**Search over biaxial strain in the (001) plane for a prescribed density of states near the Fermi level of Ga2PN (P4/mmm)**

Target: density of states near the Fermi level of Ga2PN (P4/mmm) equal to 0.406 states/eV per atom, tolerance 0.005 states/eV per atom. Variable: biaxial strain in the (001) plane. Method: OFR2. Program: VASP. Runs are available only at the following settings: -2.4, -1.2, 0, +1.2 and +2.4 %.

At -2.4 %, the calculated value is 0.377 states/eV per atom. Run 1 was made at an extreme setting, and its result was too low. The search therefore continues on one side only, with 0 %. Result: 0.425 states/eV per atom.

A straight line through the last two runs reaches the target at about -0.9 %. The nearest available setting is -1.2 %, which gives 0.403 states/eV per atom. This is within the tolerance, and the search ends.